# Finding the biaxial strain in the (010) plane at which BN (Fmm2) reaches a target volume per atom

At what biaxial strain in the (010) plane is the volume per atom of BN (Fmm2) 8.70 Å³, to within 0.03 Å³? We find out with rev-vdW-DF2 calculations in VASP 6.6.1. Runs are possible only at -3.6, -2.4, -1.2 and 0 %.

The first try uses 0 % and yields 8.95 Å³.
The value so far is too high. Since stretching a crystal usually gives it more volume, the next run uses −2.4 %. It gives 8.50 Å³.
The last two runs, joined by a straight line, point to about −1.3 %. The next run, at −1.2 %, the nearest available setting, gives 8.72 Å³.
This meets the target of 8.70 Å³ within the tolerance, and the search stops.